### Selecting among crystals that contain titanium by band gap

This section identifies which of 8 crystals that contain titanium reaches a band gap of 2.725 eV to within 0.100 eV. Each candidate is calculated in turn with r2SCAN+D3(BJ) in the unnamed code.

The candidates and their known mean atomic mass are as follows.

\begin{tabular}{lr}
\hline
candidate & mean atomic mass (u) \\
\hline
BaTiS3 (P4mm) & 56.3 \\
Ti2Sn2SeS7 (P3m1) & 53.0 \\
CaTiO3 (I4/mcm) & 27.2 \\
Ti4Te5S3 (Cm) & 77.1 \\
BaTiSe3 (P4mm) & 84.4 \\
TiMoSe2S2 (P3m1) & 61.0 \\
BaTiO3 (P4mm) & 46.6 \\
TiO2 (I4\_1/amd) & 26.6 \\
\hline
\end{tabular}

The choice of candidates follows a trend from earlier results for crystals that contain titanium: a higher mean atomic mass mostly comes with a smaller band gap.

As the first candidate, BaTiO3 has a band gap of 2.242 eV.

Being below the target, the result calls for a lower mean atomic mass. The next candidate, CaTiO3 at 27.2 u, gives 2.779 eV.

This crystal is therefore the one sought, found after two runs.